The mean nearest-neighbour distance of Ta8CN7 (Pm) should reach 2.0497 Å, within 0.0010 Å. The strain along [100] under uniaxial stress needed for this is found by PBEsol calculations in VASP. The available settings are limited to -3, -1.5, 0, +1.5 and +3 %.

Starting at +3 %, the result is 2.0556 Å. The value so far is too high. Since stretching a crystal usually moves its atoms apart, the next setting is +1.5 %, which gives 2.0502 Å. The result is within tolerance, which ends the search after two runs.